Among 12 crystals of four elements, a crystal with a formation energy of −1.333 eV/atom, within 0.060 eV/atom, was sought. Candidates were calculated one after another using PBEsol in SIESTA. For each candidate, volume per atom was available from earlier calculations and is shown here.

```
candidate   structure  volume per atom (Å³)
ZnAl2GeO6        I4/m                 10.41
GeSnPbC          P3m1                 22.66
InCuSn2O6          R3                 12.50
TiCo2NiSi2     P2_1/c                 11.84
Mg5HgTe5S          Cm                 31.99
TiNb2MoN4       P-3m1                 10.22
VInPb2O6       P4/mmm                 13.06
Ag6SbAsO8         P23                 14.68
ZrNbCN            R3m                 11.54
ScPb2BiS6       Fm-3m                 25.57
TiMo2SnTe8       C2/m                 27.91
SiGePb6O2      P4/mmm                 24.47
```

Candidates were picked using a trend seen in earlier results for crystals of four elements, where those with a larger volume per atom mostly showed a higher formation energy. The first calculation, for TiCo2NiSi2, gave −0.652 eV/atom. Being too high, the value called for a crystal with a smaller volume per atom. ZnAl2GeO6, at 10.41 Å³, was chosen and gave −1.612 eV/atom. The value was too low. The search moved to a larger volume per atom with ZrNbCN (11.54 Å³), which gave −1.357 eV/atom. The tolerance was met with this crystal, and the search ended.